Matching a set value of minimum optical phonon frequency in a screen of crystals of space group R3m

It was to be determined which of 10 crystals of space group R3m has a minimum optical phonon frequency of 59.1 cm⁻¹ within 1.0 cm⁻¹. Candidates were calculated one after the other using UPET 0.3.1 at the PET-OMat-S level.

For each candidate, the bulk modulus was determined in earlier calculations. These values are listed in the following table.

| candidate | bulk modulus (GPa) |
|---|---|
| Si9Sn | 76.90 |
| Zn2Ga2C3 | 122.75 |
| YSc3GaN5 | 182.98 |
| ZnInAsSe | 49.69 |
| GaInSbN | 59.41 |
| AlGa4P5 | 76.42 |
| Al7As3P4 | 74.89 |
| Al2In3AsP4 | 63.96 |
| Zn2TeS | 50.77 |
| CaFe4HgO8 | 123.19 |

Among crystals of space group R3m, a higher bulk modulus has mostly been found together with a higher minimum optical phonon frequency in earlier results. The choice of the next candidate is guided by this.

The search was started with ZnInAsSe. Its minimum optical phonon frequency was found to be 44.5 cm⁻¹.

A result below the target was obtained, so Si9Sn was selected, having a higher bulk modulus of 76.90 GPa. The calculation gave 55.3 cm⁻¹.

Since the last result was too low, a candidate with a higher bulk modulus was taken. For Zn2Ga2C3 (122.75 GPa), 78.6 cm⁻¹ was obtained.

The search was ended without a match. From the results obtained so far and the rule by which the search was guided, the bulk modulus of the wanted crystal is expected to lie between 76.90 GPa and 122.75 GPa, but none of the untried candidates falls in that interval. The closest result was obtained for Si9Sn, with 55.3 cm⁻¹.